**Adjusting the biaxial strain in the (110) plane to reach a target density in Tl2Te5 (I4/m)**

For Tl2Te5 (I4/m), a density of 7.65 g/cm³ is wanted, with a tolerance of 0.02 g/cm³. The biaxial strain in the (110) plane is changed from run to run, and the density is calculated each time with PBEsol in GPAW. Runs are restricted to a fixed set of settings, namely -1.6, -0.8, 0, +0.8 and +1.6 %.

At 0 %, the first run gives 7.45 g/cm³.

A value that is too low has been obtained. As stretching a crystal usually lowers its density, the next run is made at -1.6 %. This run yields 7.64 g/cm³. This is within the tolerance, so the search is complete.